**The pressure at which Li6SeC (P-6m2) reaches the wanted density**

Our aim was to tune the pressure until the density of Li6SeC (P-6m2) came within 0.03 g/cm³ of 2.18 g/cm³. All runs were done in VASP with PBEsol. Only the settings 0, 3, 6 and 12 GPa were possible for the runs.

We started at 0 GPa and got 2.12 g/cm³. Since pressure raises the density and our value was too low, it made sense to try 6 GPa next. That run gave 2.40 g/cm³. Since the results at 0 GPa and 6 GPa are on either side of the target, the next run is at 3 GPa, in between. It gives 2.27 g/cm³. Neither 0 GPa nor 3 GPa gets within the tolerance of the target, even though 2.18 g/cm³ lies between their results and no setting lies between them. The best we have is 0 GPa at 2.12 g/cm³. Interpolating linearly gives an estimate of about 1.2 GPa.

All of the runs described so far are summarised in the table below, in the order in which they were made.

```
pressure (GPa)  density (g/cm³)
0                          2.12
6                          2.40
3                          2.27
```